Screening of crystals that contain tin by formation energy

Of 10 crystals that contain tin, the one whose formation energy equals -0.384 eV/atom to within 0.010 eV/atom is to be identified. Calculations are done singly, with N12 using VASP.

The volume per atom of each candidate is known from earlier calculations and is listed below.

<table>
<tr><th>candidate</th><th>volume per atom (Å³)</th></tr>
<tr><td>Ag2HgSnTe3S (Cc)</td><td>31.005</td></tr>
<tr><td>CdAg2SnTe3S (Cc)</td><td>30.798</td></tr>
<tr><td>ZnSnSb2 (I-42d)</td><td>31.318</td></tr>
<tr><td>NiCuPdSn (Pmmm)</td><td>14.125</td></tr>
<tr><td>Zr2GeSnO8 (I-4)</td><td>10.794</td></tr>
<tr><td>ZnSnSbP (Cc)</td><td>26.238</td></tr>
<tr><td>InNi3Sn2 (P6/mmm)</td><td>16.727</td></tr>
<tr><td>HgSnPbS3 (P3m1)</td><td>23.507</td></tr>
<tr><td>CdSnPbS3 (P3m1)</td><td>23.236</td></tr>
<tr><td>Ni3Sn2Sb (P6/mmm)</td><td>16.676</td></tr>
</table>

The choice is guided by a trend seen in earlier results for crystals that contain tin: where the volume per atom is larger, the formation energy is mostly higher as well.

Starting with Ag2HgSnTe3S, the result was -0.122 eV/atom. As the value is too high, the search moved to a smaller volume per atom, choosing CdAg2SnTe3S (30.798 Å³). The calculation gave -0.191 eV/atom. The result exceeds the target. The next candidate is therefore ZnSnSbP, whose volume per atom is smaller at 26.238 Å³. Its result was -0.083 eV/atom. The rule of thumb did not hold for ZnSnSbP, whose result lies further from the target. The volume per atom alone is not decisive, so the search proceeds. As the value is too high, the search moved to a smaller volume per atom, choosing HgSnPbS3 (23.507 Å³). The calculation gave -0.220 eV/atom. Too high. Following the rule of thumb, CdSnPbS3 was chosen next for its smaller volume per atom of 23.236 Å³, and it gave -0.384 eV/atom. The result matches the target of -0.384 eV/atom, so this is the crystal that was looked for. The search took five runs.